The task is to find a density of states near the Fermi level of 0.9 states/eV per atom, within 0.1 states/eV per atom, among 9 crystals that contain selenium. Candidates are calculated one at a time using LDA in SIESTA. The table lists the mean nearest-neighbour distance for each candidate, taken from earlier calculations.

| candidate | mean nearest-neighbour distance (Å) |
|---|---|
| GaTlTeSe (R3m) | 2.642 |
| Cd4SnTe4Se (R3m) | 2.920 |
| VSe (WC type) | 2.487 |
| SrSn2PbSe6 (P4/mmm) | 2.823 |
| HfTiTe2Se2 (P2/m) | 2.638 |
| GeSb2Se4 (R-3m) | 2.783 |
| Ni2SeO (R-3m) | 2.170 |
| NbCrSe4 (Cmmm) | 2.456 |
| ZnGeSe (P3m1) | 2.623 |

Among crystals that contain selenium, a larger mean nearest-neighbour distance has mostly gone with a lower density of states near the Fermi level in earlier results, and the search uses this as a guide. The first result, for Cd4SnTe4Se, is 0.2 states/eV per atom. To raise the value, the next candidate has a smaller mean nearest-neighbour distance. This is NbCrSe4 at 2.456 Å, giving 0.6 states/eV per atom. This is too low, so the next candidate has a smaller mean nearest-neighbour distance: Ni2SeO, with 2.170 Å. It gives 0.9 states/eV per atom. The result is close enough to 0.9 states/eV per atom, and this crystal completes the search.